Share of Se replaced by S needed for a given lattice parameter c in Hg2TeSe (P3m1)

At which share of Se replaced by S does the lattice parameter c of Hg2TeSe (P3m1) reach 7.1734 Å, within 0.0050 Å? Calculations with Stillinger-Weber in LAMMPS 22 Jul 2025 answer this. The runs are limited to 0, 25, 50, 75 and 100 %.

We start at 25 %. The result is 7.2232 Å.

Too high so far. To find the direction, we try 0 %. The result is 7.2515 Å.

A straight line through the two latest points suggests 69 %. Running at 75 %, as close as the settings allow, gives 7.1767 Å.

This is close enough to the target of 7.1734 Å. The search is complete.